# Finding the strain along [0001] under uniaxial stress that gives Pt (hcp) the wanted uniaxial stress

I want to know at which strain along [0001] under uniaxial stress the uniaxial stress of Pt (hcp) comes to 2.2 GPa, within 0.4 GPa. To find out, I run PBE calculations in CP2K. The settings at which I am able to carry out runs are -1.5, -0.75, +0.75 and +1.5 %.

A run at -0.75 % comes first, and it yields -2.0 GPa.

My result is too low at this point. Since more stretching needs more tensile stress, the next setting should be +1.5 %. It gives 3.9 GPa.

The linear estimate from the last two runs puts the target at about +0.85 %. The nearest setting I can use is +0.75 %, and there I get 2.0 GPa.

This result lies within the tolerance of the target value, so no further run is needed.